Which of 15 sheets that contain hafnium has a minimum direct gap of 1.51 eV, within 0.06 eV? The minimum direct gap is calculated for one candidate at a time with r2SCAN+D3(BJ) in VASP.

For each candidate, the mean nearest-neighbour distance is known from earlier calculations. The values follow.

| candidate | form | mean nearest-neighbour distance (Å) |
|---|---|---|
| HfSn2Se5S | 2 layers | 2.650 |
| Hf4TiSe10 | single layer | 2.629 |
| ZrHf2Se6 | 2 layers | 2.666 |
| Hf4Se3S5 | 2 layers | 2.560 |
| ZrHf3Se8 | single layer | 2.667 |
| HfPt3Te4Se4 | 2 layers | 2.598 |
| ZrHf2Se2S4 | 2 layers | 2.565 |
| Hf2SnS6 | single layer | 2.521 |
| HfSnS4 | 2 layers | 2.542 |
| HfSn2S6 | single layer | 2.553 |
| HfPt3Se5S3 | single layer | 2.460 |
| Hf2Sn2Se5S3 | single layer | 2.606 |
| ZrHf3Se3S5 | single layer | 2.570 |
| ZrHf4S10 | 2 layers | 2.536 |
| Hf2TeSe2S | 2 layers | 2.632 |

Earlier results for sheets that contain hafnium show that a larger mean nearest-neighbour distance mostly goes with a smaller minimum direct gap. This guides the choice of candidates.

1. Starting with HfSn2Se5S gives 1.24 eV.
2. This is too low. A crystal with a smaller mean nearest-neighbour distance is next: Hf4TiSe10, with 2.629 Å. It gives 0.44 eV.
3. Hf4TiSe10 did not behave as the rule of thumb expects. Its result went further from the target. So the mean nearest-neighbour distance alone does not decide. Since the result lies below the target, we turn to a crystal with a smaller mean nearest-neighbour distance, namely ZrHf4S10 at 2.536 Å. It gives 1.54 eV.

That is close enough to 1.51 eV. This crystal is the one looked for.